This entry documents a search for the share of Al replaced by Sc at which AlAgO2 (R-3m) attains a lattice parameter a of 3.1574 Å (tolerance 0.0100 Å), using LDA in SIESTA. Results exist for the settings 0, 33.3, 66.7 and 100 % only. Intermediate settings were not computed.

The run at 33.3 %, the first of the series, gives 2.9474 Å.
The result lies below the target. To establish the direction, a second calculation is performed at 0 %, which yields 2.8525 Å.
The direction of the last step was wrong, so 66.7 % is tried next, with a result of 3.0536 Å.
The change was in the correct direction but too small, so the search continues to 100 %, which gives 3.1511 Å.
This value lies within the tolerance of the target, and the search stops after four runs.